We now ask which of 11 crystals of two elements has an effective hole mass of 0.231 mₑ, within 0.030 mₑ. The effective hole mass is calculated with HSE06 in VASP, one candidate at a time. Earlier calculations provide the band gap of every candidate, which we collect here.

```
candidate    structure  band gap (eV)
SnO2              Pa-3            2.6
Ag3P         ReO3 type            2.0
BeSe       zinc blende            3.5
SnS2             I-42d            3.1
ZnTe            P6_422            1.3
SiSn       zinc blende            1.2
MgS           wurtzite            4.5
Cu3P         ReO3 type            1.4
Au2Se            Pn-3m            2.7
PbSe         rock salt            0.8
GeS2          P4_12_12            3.0
```

The choice is guided by what earlier results show for crystals of two elements. Within this group, a larger band gap mostly comes with a larger effective hole mass. For SiSn, the first crystal we calculate, the effective hole mass is 0.128 mₑ. Since the value is too low, the next candidate should have a larger band gap. We take Cu3P, with 1.4 eV, which gives 0.728 mₑ. This is too high, so we turn to a crystal with a smaller band gap: ZnTe, whose band gap is 1.3 eV. It gives 0.214 mₑ. Since this falls within the tolerance, this crystal is the answer, found after three runs.